Which thickness of a film with (110) faces gives BeSe (zinc blende) an ionisation energy of 6.641 eV, within 0.020 eV, is determined here by calculations with r2SCAN in the unnamed plane-wave code. Runs could be performed at 3.7, 9.2, 14.6 and 20.1 Å and at no other settings.

A first calculation at 9.2 Å gives 6.268 eV. Too low as it stands, the result leaves the direction open, so the next run is placed at 14.6 Å. It gives 6.220 eV.

Turning in the other direction, a run at 3.7 Å gives 6.631 eV. Since this is within the tolerance of the target value, the search was complete after three runs.